This search asks at which pressure Sn2Pb2Se3S (I4/mmm) reaches a mean nearest-neighbour distance of 2.9631 Å, within 0.0020 Å. VASP with r2SCAN supplies the values. The available runs use 0, 0.5, 1, 1.5 and 2 GPa, and nothing lies in between.

We start at 0 GPa and obtain 2.9973 Å. So far the value is too high. We know that pressure usually brings the atoms closer together. This points to 1 GPa as the next setting, and it yields 2.9802 Å.

A straight line through the last two runs reaches the target at about 2.00 GPa. The nearest available setting is 2 GPa, and it gives 2.9643 Å. The result falls within the tolerance, which completes the search.

The following table collects all the runs from this section in the order of calculation.

| pressure (GPa) | mean nearest-neighbour distance (Å) |
|---|---|
| 0 | 2.9973 |
| 1 | 2.9802 |
| 2 | 2.9643 |